Search over biaxial strain in the (100) plane for a target volume per atom in HfTiS4 (I-4m2)

We run UPET with PET-OMat-S at several values of the biaxial strain in the (100) plane until the volume per atom of HfTiS4 (I-4m2) lies within 0.03 Å³ of 22.86 Å³. We restrict the calculations to the settings 0, +0.5, +1 and +1.5 %, since the setup admits no others.

At 0 %, the first calculation yields 22.33 Å³. The current value is too low. Since stretching a crystal usually gives it more volume, the search moves to +1 %, which gives 22.67 Å³.

From a linear estimate through the last two points, the target lies at about +1.56 %. At the nearest setting, +1.5 %, we find 22.84 Å³. The result meets the target of 22.86 Å³ within the tolerance, so the search stops here.